Finding a crystal with a chosen effective hole mass among crystals that contain nitrogen

We search 14 crystals that contain nitrogen for one with an effective hole mass of 0.82 mₑ, allowing 0.04 mₑ either way. Each candidate is calculated on its own, with r2SCAN in the unnamed code.

Earlier calculations give us the band gap of every candidate, listed here:

| candidate | band gap (eV) |
|---|---|
| MgScGaSnN4 (Pm) | 1.7 |
| YSc3InN5 (R3m) | 0.9 |
| HfSiN2O (P2_1) | 4.2 |
| ScAlB2N4 (Pm) | 2.6 |
| AlGa2In3N6 (Cm) | 1.1 |
| Sc2GaIn2N5 (Cm) | 2.1 |
| Sc3BN4 (R-3m) | 0.4 |
| HfTiPb2N4 (Cm) | 2.3 |
| ZnSiN2 (Pna2_1) | 3.9 |
| YSc4AlN6 (C2) | 0.7 |
| Ga2InB3P3N3 (P31m) | 0.5 |
| Y2Al2GaInN6 (P1) | 2.8 |
| Sc3Al3Ga2In3BN12 (P3) | 1.6 |
| In3BN4 (P3m1) | 0.4 |

Here is a helpful pattern from earlier results: among crystals that contain nitrogen, the band gap and the effective hole mass mostly rise together. So we let the band gap guide our choice. First we calculate Sc2GaIn2N5 and get an effective hole mass of 0.49 mₑ. Too low. So we look for a larger band gap and choose Y2Al2GaInN6, at 2.8 eV. Its result is 1.47 mₑ. Following a straight line through the two latest results, we want a band gap near 2.3 eV. HfTiPb2N4, with 2.3 eV, is the closest one left. It gives 0.79 mₑ. We have found our crystal, so the search is finished.